The question here is which of 9 films with (110) faces reaches a minimum direct gap of 6.941 eV, within 0.100 eV. Candidates are calculated one after the other with PBEsol, using the unnamed code.

For each candidate, the mean nearest-neighbour distance is already known from previous calculations. These values are listed below.

| candidate | crystal structure | film | mean nearest-neighbour distance (Å) |
|---|---|---|---|
| HgZnTe2(110) | I-42d | 11.1 Å | 2.6436 |
| NaLiAl2Se4(110) | C222_1 | 13.2 Å | 2.4179 |
| Ga2AsP(110) | I-42d | 5.9 Å | 2.3651 |
| Ga5As2P3(110) | – | 10 Å, As at the surface | 2.3479 |
| AlP(110) | zinc blende | 15.5 Å | 2.3493 |
| GaAlSb2(110) | I-42d | 13.0 Å | 2.6437 |
| Sr2ZnAsP(110) | Cmc2_1 | 16.3 Å | 2.6338 |
| K2SiF6(110) | Fm-3m | 11.4 Å | 1.9373 |
| Na2PS3(110) | C2/m | 5.6 Å | 2.2828 |

Among films with (110) faces, earlier results suggest that the minimum direct gap mostly falls as the mean nearest-neighbour distance rises. The search uses this to choose the next candidate. For the first candidate, Sr2ZnAsP(110), the calculation gives 0.727 eV. That is below the target. The next candidate therefore has a smaller mean nearest-neighbour distance: K2SiF6(110), at 1.9373 Å, which gives 6.968 eV. This crystal fits the search, and no further candidates are needed.